We want to find the strain along [001] under uniaxial stress at which Al2Ga2SnO8 (C2/m) has a band gap of 2.05 eV, within 0.01 eV. To find it, we use calculations with revPBE, carried out in SIESTA 5.4.2. Calculations are available only at the following settings: 0, +1, +2 and +3 %.

The search begins at 0 %, where the result is 2.21 eV. Since the first run already sat at one end of the range of settings and its value was too high, the remaining candidates all lie on one side of it. Of these, +2 % comes next, and it gives 2.11 eV.

If we draw a straight line through the last two results, it meets the target near +3.2 %. We run at +3 %, the closest setting available, and obtain 2.05 eV. That is close enough to 2.05 eV, and the search stops after three runs.

The following table gathers every run from this section, in the order in which it was performed.

| strain (%) | band gap (eV) |
|---|---|
| 0 | 2.21 |
| 2 | 2.11 |
| 3 | 2.05 |